Among 10 crystals that contain arsenic, one is sought with a minimum direct gap of 1.260 eV, within 0.060 eV. Since each minimum direct gap must be calculated with AM05 in Quantum ESPRESSO, the candidates are taken one by one. The crystal structures had been relaxed with PBE before these calculations.

The mean atomic mass is already known for each candidate and is listed below.

\begin{tabular}{lrr}
\hline
candidate & structure & mean atomic mass (u) \\
\hline
Al4As3P & R3m & 45.46 \\
RbCa4AsO3 & P-6m2 & 40.97 \\
AlGa3As3P & Amm2 & 61.49 \\
Ga4As3P & R3m & 66.83 \\
GaInAsP & I2\_12\_12\_1 & 72.61 \\
Al4Sb3As & P-43m & 68.52 \\
Al2InAs2P & Imm2 & 58.27 \\
Al6As5P & P31m & 47.29 \\
RuAs2 & Pnnm & 83.64 \\
Al3Ga2Sb4As & Imm2 & 78.24 \\
\hline
\end{tabular}

Among crystals that contain arsenic, a higher mean atomic mass has mostly been found together with a smaller minimum direct gap in earlier results. The search makes use of this.

The first candidate is Al4Sb3As, and its minimum direct gap comes out as 0.844 eV. The result falls short of the target. The next candidate therefore has a lower mean atomic mass: Al2InAs2P (58.27 u), which gives 1.053 eV. According to a straight line through the last two points, the target lies at a mean atomic mass of about 48.12 u. The remaining candidate closest to this is Al6As5P (47.29 u), giving 1.703 eV. In total, three runs were carried out. Their results, like the rule used to choose candidates, indicate that the wanted crystal should have a mean atomic mass between 47.29 u and 58.27 u. Since no untried candidate lies within these bounds, the search stops at this point. The nearest value obtained was 1.053 eV, for Al2InAs2P.